Task: tune the pressure until ScZnInO4 (R3m) has a mean nearest-neighbour distance of 2.0358 Å, within 0.0020 Å. All runs are MACE-MPA-0 in MACE. The available settings are limited to 0, 2, 4 and 8 GPa, and the answer must be sought among these.

The first run, at 0 GPa, gives 2.0571 Å. The value so far is too high. Since pressure usually brings the atoms closer together, the next run uses 4 GPa, which gives 2.0371 Å. That is within the tolerance, so the search stops here after two runs.